We look among 10 crystals that contain bromine for one with a transverse speed of sound of 1.51 km/s, within 0.02 km/s. Each candidate is calculated separately with PET-OMAD-S in UPET 0.3.1.

The mean atomic mass is already known for every candidate and is listed below.

| candidate | mean atomic mass (u) |
|---|---|
| K2PtBr4 (P4/mmm) | 85 |
| Ba2CuBrO2 (R-3m) | 75 |
| K3BrCl2 (I4/mmm) | 45 |
| Cu4IBr3 (P-43m) | 78 |
| CuAg3Br4 (Pm-3m) | 88 |
| RbBrO3 (R3m) | 43 |
| K2SeBr6 (Fm-3m) | 71 |
| Na3AgBr4 (Pm-3m) | 62 |
| Na4IBr3 (Pm-3m) | 57 |
| Cs2AuPBr6 (P4/mmm) | 97 |

Previous results for crystals that contain bromine indicate that the transverse speed of sound is mostly lower when the mean atomic mass is higher. That helps us choose among the candidates.

We start with K3BrCl2 and obtain 1.95 km/s.

The value exceeds the target. Next is Cu4IBr3, with a higher mean atomic mass, namely 78 u. The calculation gives 1.50 km/s.

We have found the crystal we were looking for, after two runs.